Which strain along the line at right angles to a shortest lattice vector under uniaxial stress gives InB2N3 (single layer) the electron affinity we want?

At which strain along the line at right angles to a shortest lattice vector under uniaxial stress does the electron affinity of InB2N3 (single layer) reach 2.25 eV, to within 0.01 eV? Calculations with LDA in ABINIT 10.8.3 can answer that. Runs are possible at 0, +0.75, +1.5 and +3 %, and at no other settings.

A first calculation is made at 0 %. It returns 2.19 eV. With the first run at a limit of the range and its value too low, the remaining candidates all lie on one side. Trying +0.75 % next gives 2.22 eV. A straight line through the last two runs reaches the target at about +1.50 %. The nearest available setting is +1.5 %, which gives 2.24 eV. That meets the target within the tolerance, so no further runs are needed.